We set out to find which strain along [100] under uniaxial stress gives Ta3VO10 (Pm) a mean nearest-neighbour distance of 1.872 Å, within 0.001 Å, by calculating with PBE in VASP 6.6.1. The calculations can only be run at a fixed set of settings, however: -2, -1, 0, +1 and +2 %.

A first calculation at 0 % comes out at 1.857 Å. The result lies below the target. To learn which way to move, we need a second point, so the next run is at −2 %. It comes out at 1.872 Å. This falls within the tolerance of the target, and the search ends after two runs.